The task is to find the share of Ba replaced by Cs for which the lattice parameter a of Ba2Ag2BiP (P-6m2) equals 4.6901 Å, allowing 0.0010 Å. Runs are done with PET-OMAD-S in UPET. The available settings are 0, 5.56, 12.5 and 25 %. No runs are possible between or beyond them.

Run 1, at 25 %, gives 4.6713 Å.

A value below the target at the end of the range leaves only one direction open. The run with 12.5 % comes next and gives 4.6895 Å. Inside the tolerance, so search finished. Total: two runs.